Out of 11 crystals of four elements, which one has a longitudinal speed of sound of 6.557 km/s, within 0.100 km/s? We calculate longitudinal speed of sound one candidate at a time with SevenNet-l3i5 in SevenNet 0.13.0.

Let's start from what we have: the volume per atom of every candidate, known from earlier calculations.

```
candidate   structure  volume per atom (Å³)
Sb2AsPO10          C2                13.451
Mg2Cd2SeS3         Cm                25.626
Mg2ZnCdSe4       C2/m                21.321
AlW3MoS8          R3m                18.072
RbAlSiO4         P6_3                15.668
SiSnPb2O8          P2                12.206
La2MgGeO6      P4/mmm                11.947
ScAl2Ga2N5        R3m                11.906
YAl2GaN4         P2/m                10.314
Al3BSb3As         R3m                25.666
SrMnWO6          P312                13.891
```

Here's a helpful pattern: among crystals of four elements, the volume per atom and the longitudinal speed of sound tend to move in opposite directions. A larger volume per atom mostly means a lower longitudinal speed of sound.

We begin with SiSnPb2O8 and get a longitudinal speed of sound of 5.288 km/s.

Since the result is below the target, we pick YAl2GaN4 with its smaller volume per atom of 10.314 Å³. That gives 8.019 km/s.

The linear estimate from the last two results says volume per atom should be about 11.327 Å³. We take ScAl2Ga2N5, with 11.906 Å³, the closest left, and get 7.798 km/s.

The value being too high, the search turns to La2MgGeO6, which has a larger volume per atom (11.947 Å³). Its calculated value is 6.587 km/s.

So the search stops here: this crystal is the one, found after four runs.